**Matching a target electron affinity within a set of films that contain zinc**

Which of 11 films that contain zinc has an electron affinity of 3.582 eV, within 0.050 eV? Candidates are calculated one after another with PBE+D3(BJ), run in GPAW. Structures were relaxed beforehand with PBEsol, not with the method used here.

Earlier calculations give the following values of band gap for the candidates.

| candidate | crystal structure | film | band gap (eV) |
|---|---|---|---|
| ZnO(10-10) | wurtzite | 11.2 Å | 0.9 |
| Zn2TeSe(10-10) | – | 7 Å, Se at the surface | 1.9 |
| ZnCdSe2(11-20) | R3m | 10.3 Å | 1.5 |
| CdZnS2(11-20) | P3m1 | 7.9 Å | 2.2 |
| Zn2CdSe2S(11-20) | P3m1 | 10.1 Å | 1.7 |
| ZnS(110) | zinc blende | 5.7 Å | 2.4 |
| ZnPbPN(11-20) | P3m1 | 3.8 Å | 0.6 |
| ZnHgSe2(11-20) | P3m1 | 8.3 Å | 1.3 |
| Zn2GeO4(110) | I-42d | 12.6 Å | 2.1 |
| MgZnSe2(11-20) | R3m | 8.2 Å | 2.3 |
| ZnSnBi2(11-20) | R3m | 4.6 Å | 0.4 |

Earlier results for films that contain zinc show that those with a larger band gap mostly have a smaller electron affinity. This was used to guide the choice. For MgZnSe2(11-20), taken first, the electron affinity is 3.667 eV. Above target, so the next candidate has a larger band gap: ZnS(110) at 2.4 eV, giving 3.583 eV. This crystal is the one sought, and the search ends.